The runs below search for the strain along [100] under uniaxial stress that gives PbTiO3 (P4mm) a band gap of 3.73 eV, allowing 0.01 eV either way. They were done with DSH in VASP 6.6.1. The geometries were not relaxed with the method used for the values here, but with r2SCAN. Calculations exist at -3.6, -2.4, -1.2 and 0 %. Settings in between were not run.

At -2.4 %, the first calculation gives 3.68 eV. That is too low, but one result alone does not tell which way to move. So the next run is at -1.2 %, which gives 3.64 eV. Drawing a straight line through the last two results puts the target near -3.9 %. The closest setting that can be used is -3.6 %, and it gives 3.73 eV. This meets the target of 3.73 eV within the tolerance. The search took three runs in total.